We look for the biaxial strain in the (010) plane that brings the density of Ag2AuSn (Pmm2) to 11.60 g/cm³, within 0.02 g/cm³, using PET-OMAD-S calculations in UPET 0.3.1. Only the settings -1.6, -0.8, 0, +0.8 and +1.6 % are available for runs.

The first run, at -1.6 %, gives 11.90 g/cm³. So far the value is too high, and stretching a crystal usually lowers its density. Hence the next run uses 0 %. Result: 11.75 g/cm³. By a straight line through the last two points, the target lies at about +1.60 %. +1.6 % is nearest and gives 11.60 g/cm³. The target 11.60 g/cm³ is met within the tolerance, and the search ends.